Here we search for the strain along [0001] under uniaxial stress that gives ReB2 (P6_3/mmc) a density of 12.596 g/cm³, with a tolerance of 0.009 g/cm³, by running PBE calculations in GPAW. Runs are available at -1, -0.5, 0, +0.5 and +1 % and at no other settings.

The first run, at 0 %, gives 12.555 g/cm³. A value that is too low can be corrected with some basic physics: stretching a crystal usually lowers its density. So we move to -0.5 %. This gives 12.599 g/cm³. That is within the tolerance, and no further runs are needed.